Among 13 crystals of four elements, one with a minimum optical phonon frequency of 40.8 cm⁻¹, within 5.0 cm⁻¹, was sought. The minimum optical phonon frequency was calculated for one candidate at a time with the unnamed plane-wave code at the r2SCAN level. Values of bulk modulus from earlier calculations are collected below for all candidates.

| candidate | bulk modulus (GPa) |
|---|---|
| TiV2MoN4 (P3m1) | 334 |
| HfNbCN (P4/mmm) | 292 |
| RbSr2AsBr2 (P-6m2) | 25 |
| HfTi2CN2 (I4/mmm) | 269 |
| AlCuWMo (F-43m) | 206 |
| PtIrWMo (Pmm2) | 328 |
| TaAlWMo (F-43m) | 223 |
| GaInCdO4 (Imma) | 160 |
| SrBiSbO6 (P312) | 91 |
| ScGaIn2O6 (R3) | 188 |
| ScGaCu2O4 (P-3m1) | 159 |
| TaVMoC2 (R3m) | 280 |
| AlGa3In2N6 (P31m) | 176 |

Earlier results for crystals of four elements show that those with a higher bulk modulus mostly have a higher minimum optical phonon frequency. This is used to guide the choice of candidates.

HfNbCN was calculated first, yielding a minimum optical phonon frequency of 171.6 cm⁻¹. Since the last result was too high, a candidate with a lower bulk modulus was taken. For RbSr2AsBr2 (25 GPa), 40.3 cm⁻¹ was obtained. This crystal is therefore the one that was sought, and the search is ended.